The question was at which share of Ba replaced by Sr the density of BaSiN2 (Cmce) reaches 4.53 g/cm³, within 0.05 g/cm³. We answered it with PBEsol calculations in VASP. Only the settings 0, 25, 50, 75 and 100 % were available for the runs.

A first run was made at 50 % and gave 4.85 g/cm³. Because the value was too high and one run gave no direction, we made a second run at 0 %. It came out at 5.30 g/cm³.

A straight line through the last two runs reached the target at about 86 %. The nearest available setting was 75 %, which gave 4.62 g/cm³. The change was in the right direction and not large enough, so the next run went further, to 100 %, giving 4.38 g/cm³. Results for 75 % and 100 %, two neighbouring settings, enclosed the target of 4.53 g/cm³. Both lay outside the tolerance, so the search stopped without a match. Of the two, 75 % was closer with 4.62 g/cm³, and a linear estimate put the target at about 84 %.